The question here is which biaxial strain in the (100) plane brings the strain normal to the plane of Li3PO4 (Pmn2_1) to 0.92 % within 0.10 %, and we address it with PET-MAD-S 1.6 in UPET 0.3.1. Because the runs could be performed only at -1.5, -0.75, +0.75 and +1.5 %, the search for the wanted value is restricted to these settings.

At +0.75 %, the initial run gives -0.54 %.

The value so far was too low. Because a crystal that is stretched in a plane usually gets thinner across it, the next run used -0.75 %, which gave 0.57 %.

The straight line through the two latest points crosses the target at about -1.22 %, and the nearest available setting, -1.5 %, yields 1.21 %.

No setting reached the target. The neighbouring settings -1.5 % and -0.75 % bracket 0.92 %, but neither result falls within the tolerance. The closer of the two is -1.5 %, at 1.21 %, and a straight line between the two results reaches the target at about -1.16 %.